## Searching crystals that contain selenium for a target band gap

This search asks which of 10 crystals that contain selenium reaches a band gap of 2.9 eV, within 0.1 eV. The band gap is computed for a single candidate at each step, with r2SCANh in VASP. Structural relaxation was done in a separate step with PBEsol, ahead of these calculations. We already have the mean atomic mass for all candidates, as listed below.

```json
[
  {"candidate": "HgCdSe2 (Cm)", "mean atomic mass (u)": 117.74},
  {"candidate": "Mg2Hg2SeS3 (P3m1)", "mean atomic mass (u)": 78.12},
  {"candidate": "HgCdSe2 (P-4m2)", "mean atomic mass (u)": 117.74},
  {"candidate": "SrSe (rock salt)", "mean atomic mass (u)": 83.30},
  {"candidate": "TiAg4Se2S2 (Fmm2)", "mean atomic mass (u)": 77.93},
  {"candidate": "Mg2ZnHgSe2S2 (Amm2)", "mean atomic mass (u)": 67.08},
  {"candidate": "ZnSe (wurtzite)", "mean atomic mass (u)": 72.18},
  {"candidate": "MgZn2Se2S (Cmc2_1)", "mean atomic mass (u)": 57.51},
  {"candidate": "MgCd2Se2S (Cmc2_1)", "mean atomic mass (u)": 73.19},
  {"candidate": "Zn2SeS (P-4m2)", "mean atomic mass (u)": 60.45}
]
```

Earlier results for crystals that contain selenium show that those with a higher mean atomic mass mostly have a smaller band gap. We use this to guide the choice.

We start with Mg2ZnHgSe2S2, whose band gap comes out as 2.3 eV.

That is too low, so the next candidate should have a lower mean atomic mass: MgZn2Se2S, with 57.51 u. It gives 3.3 eV.

The last two results, joined by a straight line, call for a mean atomic mass of about 61.34 u. We take Zn2SeS, the nearest remaining match at 60.45 u, and get 2.9 eV.

This is close enough, so the search ends with this crystal after three runs.